At which biaxial strain in the (100) plane does the minimum direct gap of AlGaInN3 (Cc) come to 1.43 eV, within 0.02 eV? Calculations with PBE+D3(BJ), run in GPAW, are used to find out. These calculations start from structures that had already been relaxed with PBEsol. Runs can be carried out at -1.2, 0, +1.2 and +2.4 %, and nowhere in between.

The search begins at +1.2 %, which gives 1.61 eV.

Too high, but with only one point the direction is unclear. A second run at -1.2 % gives 1.84 eV.

The last two runs, joined by a straight line, reach the target at approximately +3.1 %. The next run is therefore at +2.4 %, which gives 1.43 eV.

This meets the target within the tolerance, so the search is complete after three runs.